Setting the mean nearest-neighbour distance of SnSe2 (single layer) by biaxial strain in its plane

The goal is the biaxial strain in its plane at which SnSe2 (single layer) has a mean nearest-neighbour distance of 2.7758 Å, to within 0.0020 Å. Each run uses PBE in CP2K. The available settings are -1.2, 0, +1.2 and +2.4 %. No others can be computed.

Start at 0 %. This gives 2.7619 Å.

So far the result is too low. We know that stretching a crystal usually moves its atoms apart. That points to +2.4 %, which gives 2.7900 Å.

By a linear estimate, the target lies at about +1.2 %. The closest available setting is +1.2 %, and it gives 2.7759 Å.

The target is 2.7758 Å, and this result lies within the tolerance. We stop here.